### Finding the strain along [11-20] under uniaxial stress that gives GdNi5 (P6/mmm) a chosen transverse strain

We want to find the strain along [11-20] under uniaxial stress at which GdNi5 (P6/mmm) has a transverse strain of -0.9 %, give or take 0.1 %. To get there we run PBEsol calculations in the unnamed code. The list of possible settings is short: -3, -1.5, +1.5 and +3 %. Nothing outside that list can be run.

At -3 %, our first calculation comes out at 0.9 %. The value so far is too high. We know that a crystal that is stretched in one direction usually shrinks across it, so the next setting should be on the side this points to. That is +1.5 %, and it gives -0.4 %. A straight line through the last two runs reaches the target at about +3.2 %. The nearest setting we can use is +3 %, and it gives -0.9 %. This result is close enough to the target of -0.9 %, which ends the search.